For Al2GaSb2As (Imm2), the pressure is changed until the change in volume per atom comes to −4.270 %, within 0.300 %. Method: r2SCAN. Program: VASP 6.6.1. Runs are available only at 1.5, 3, 4.5 and 6 GPa.

The first run is at 4.5 GPa. It gives −6.277 %. The result is too low. One point does not give a direction. So the next run is at 1.5 GPa, giving −2.345 %. By a straight line through the last two results, the target lies near 3.0 GPa. So the next run is at 3 GPa. It gives −4.412 %. This is within the tolerance. The search ends.